## ZnBeS2 (R3m): density as a function of biaxial strain in the (0001) plane

The aim was to find the biaxial strain in the (0001) plane at which the density of ZnBeS2 (R3m) reached 3.168 g/cm³, within 0.007 g/cm³. This was determined by calculations with PBE+U in Quantum ESPRESSO. Runs were possible only at the following settings: 0, +1, +2 and +3 %.

The search began at 0 %, where the result was 3.311 g/cm³. The current value was too high, and because stretching a crystal usually lowers its density, the search turned to the side this implied. At +2 % the result was 3.214 g/cm³.

A straight line through the last two results reached the target at about +2.9 %. The nearest available setting was +3 %, which gave 3.167 g/cm³. This value satisfied the tolerance set for the target, and the search finished after three runs in total.